**Finding the strain along [100] under uniaxial stress at which MnZnCd2Te4 (Cm) reaches a chosen mean nearest-neighbour distance**

The aim here is to find the strain along [100] under uniaxial stress at which the mean nearest-neighbour distance of MnZnCd2Te4 (Cm) reaches 2.6975 Å, within 0.0005 Å. This is done with calculations using SevenNet-0+D3(BJ) in SevenNet. No settings other than 0, +1, +2 and +3 % can be used in the calculations.

The search starts at +2 %, where the result is 2.7048 Å.

The current result is too high. From physics it is known that stretching a crystal usually moves its atoms apart. Following this, the next run used 0 % and gave 2.6974 Å.

The result is within the tolerance, so the search is complete after two runs.

Interpolation between the runs gives about +0.03 % as the setting for exactly 2.6975 Å.